## Screening of crystals of space group Pm with respect to minimum direct gap

A crystal with a minimum direct gap of 0.549 eV, within 0.040 eV, was searched for among 12 crystals of space group Pm. To this end, the minimum direct gap was computed with VASP, using r2SCAN+rVV10, for one candidate at a time.

For each candidate, the mean nearest-neighbour distance obtained in earlier calculations is summarized in the table below.

```
candidate   mean nearest-neighbour distance (Å)
Ge4TeSe2S                                  2.53
ZrHfSe2S2                                  2.58
Ga2In2AsP3                                 2.43
MgPbSeS                                    2.69
Ge4Te3S                                    2.67
Ge8Se7S                                    2.54
PtSnSe2S2                                  2.48
Pb4TeSe2S                                  2.95
Ge3PbTe4                                   2.81
Sn2SeS3                                    2.59
GeBiSbTe4                                  2.96
HfSeS                                      2.58
```

The choice of the next candidate was based on earlier results for crystals of space group Pm, according to which a larger mean nearest-neighbour distance is mostly accompanied by a smaller minimum direct gap.

The calculation for Sn2SeS3, chosen as the first candidate, yielded 1.457 eV. This result is too high, so a crystal with a larger mean nearest-neighbour distance was chosen next: GeBiSbTe4, whose mean nearest-neighbour distance is 2.96 Å. It gave 0.369 eV. Fitting a straight line to the last two results pointed to a mean nearest-neighbour distance of about 2.90 Å. Next was Pb4TeSe2S, with 2.95 Å, the nearest available. Result: 0.556 eV. This crystal is therefore the one that was sought, and the search was ended.